### Selection of a crystal with a prescribed density of states near the Fermi level from crystals of space group R-3m

The aim is to identify, among 11 crystals of space group R-3m, a crystal whose density of states near the Fermi level is 0.614 states/eV per atom to within 0.030 states/eV per atom. Candidates are calculated one after another with TM using VASP.

For reference, the mean nearest-neighbour distances of the candidates, taken from earlier calculations, are as follows.

| candidate | mean nearest-neighbour distance (Å) |
|---|---|
| MoB3 | 1.86 |
| Ti3C2 | 2.11 |
| InSb | 3.00 |
| CoPdO2 | 1.93 |
| Zr3C2 | 2.28 |
| Sc2AsSe | 2.70 |
| ReB3 | 1.83 |
| CuPdO2 | 1.96 |
| RhIr | 2.70 |
| Sc2AsS | 2.66 |
| Ta3C2 | 2.18 |

The choice of candidate is guided by earlier results for crystals of space group R-3m: where the mean nearest-neighbour distance is larger, the density of states near the Fermi level is mostly higher as well.

For ReB3, the first crystal calculated, the density of states near the Fermi level is 0.321 states/eV per atom. This result is too low. A crystal with a larger mean nearest-neighbour distance is therefore next. This is Ta3C2, with a mean nearest-neighbour distance of 2.18 Å. It gives 0.284 states/eV per atom. Contrary to the tendency assumed, Ta3C2 gives a result further from the target. Other factors besides the mean nearest-neighbour distance evidently play a part. Since the result is below target, Sc2AsS is chosen for its larger mean nearest-neighbour distance of 2.66 Å. It gives 0.368 states/eV per atom. Too low, so the search moves to a larger mean nearest-neighbour distance. Sc2AsSe, with 2.70 Å, gives 0.405 states/eV per atom. Since the result is below target, InSb is chosen for its larger mean nearest-neighbour distance of 3.00 Å. It gives 0.594 states/eV per atom. This crystal is the one that was sought, and the search ends here.